### Screening crystals that contain cadmium by Young's modulus

The target is a Young's modulus of 73.2 GPa, with a tolerance of 5.0 GPa, among 13 crystals that contain cadmium. Each candidate is calculated separately with PBE in VASP 6.6.1. The volume per atom of each candidate is already known from earlier calculations:

| candidate | volume per atom (Å³) |
|---|---|
| CdPb2Se3 (P-3m1) | 27.79 |
| Cd3Se2S (I-4m2) | 28.53 |
| Mg2BeCd2Te5 (R3m) | 32.77 |
| MgCd4Se5 (R3m) | 29.22 |
| ZnCd2Te2S (P3m1) | 30.69 |
| Cd4Se3S (Pm-3m) | 22.97 |
| TaCdO3 (cubic perovskite) | 13.08 |
| Li3Cd (Cu3Au type) | 18.53 |
| CdAl2O4 (spinel) | 10.88 |
| SrCaCd2 (Heusler) | 31.08 |
| Cd4TeSe2S (Cm) | 30.38 |
| MgZnCd2Se2S2 (Fmm2) | 25.52 |
| CdSnF4 (R-3m) | 15.33 |

Among crystals that contain cadmium, a larger volume per atom has mostly gone with a lower Young's modulus in earlier results, so the next candidate is chosen accordingly.

I started with MgZnCd2Se2S2 and got a Young's modulus of 50.7 GPa.

Too low. The next candidate is Cd4Se3S, whose volume per atom is smaller at 22.97 Å³, and it gives 76.2 GPa.

This is close enough to 73.2 GPa, and the search ends here after two runs.